To find the share of Sb replaced by As that brings the volume per atom of Ga2SbP (P-4m2) to 23.3 Å³, within a tolerance of 0.1 Å³, a sequence of r2SCAN calculations was run with the unnamed code. It should be kept in mind that the available settings are limited to 0, 33.3, 66.7 and 100 %.

At 100 %, the initial calculation yields 21.5 Å³. A value that is too low at the very end of the range leaves only the settings on one side to be tried, and the search accordingly moved to 66.7 %, where the result was 22.4 Å³. A straight line through the last two runs reaches the target at about 33 %, and the nearest available setting, 33.3 %, gives 23.3 Å³. This lies within the tolerance, and the search ended there.

For reference, the table below lists every run discussed so far, arranged in the sequence in which it was performed.

```
share replaced (%)  volume per atom (Å³)
100                                 21.5
66.7                                22.4
33.3                                23.3
```